Here we look for a strain along [0001] under uniaxial stress that brings the density of Co3Si (P6_3/mmc) to 8.331 g/cm³. The tolerance is 0.007 g/cm³. The runs use PBEsol in the unnamed code. Only a fixed set of settings can be run: 0, +1, +2 and +3 %.

First run: at 0 %, we get 8.419 g/cm³. With the value too high, we look to what we know: stretching a crystal usually lowers its density. This points to +1 %, which gives 8.375 g/cm³. The linear estimate from the last two runs is about +2.0 %. The nearest setting is +2 %. There we get 8.329 g/cm³. Good, that is within the tolerance. No more runs are needed.